The aim was to identify the pressure at which Si5Ge (P2/m) has a volume per atom of 20.42 Å³, within 0.03 Å³. To this end, SevenNet-0 calculations were carried out with SevenNet. Only the settings 0, 1, 2 and 3 GPa could be sampled in the calculations.

A first run at 0 GPa gave 20.89 Å³. The value obtained so far was too high. Since pressure lowers the volume per atom, the search moved to 1 GPa, which gave 20.66 Å³.

From a straight line through the two most recent points, the target is expected at about 2.0 GPa. The run at 2 GPa, the nearest available setting, yielded 20.44 Å³. This is within the tolerance, and the search was therefore ended.